Out of 11 crystals that contain sulfur, I want one whose effective hole mass comes to 0.144 mₑ within 0.030 mₑ. The calculations use r2SCAN in VASP 6.6.1, and I do them for one candidate at a time. Structural relaxation was done separately, with PBE, before the calculations reported here.

From earlier calculations I already have the minimum direct gap of every candidate. They are listed here.

```
candidate     structure  minimum direct gap (eV)
Zn3PbS4             R3m                    1.515
GeSnTeS              Cm                    0.565
BaTiSO2              Pm                    2.077
Cd7Se2S5            R3m                    0.999
AlInS3         P6_3/mmc                    1.581
In2SeS           Pmn2_1                    1.845
Sn4PbTe4S           R3m                    0.380
Cu6Hg3As4S12         R3                    0.448
TiBi2S6            Fdd2                    1.357
MgCdSeS            P3m1                    1.694
MgZn3CdS5           R3m                    2.081
```

I picked the candidate using earlier results for crystals that contain sulfur, where the effective hole mass is mostly larger when the minimum direct gap is larger.

I began with Zn3PbS4. Its effective hole mass comes out as 0.973 mₑ. The value lies above the target, which points to a smaller minimum direct gap. The next candidate is Sn4PbTe4S, with 0.380 eV, and it yields 0.159 mₑ. This crystal meets the criterion, so I stopped after two runs.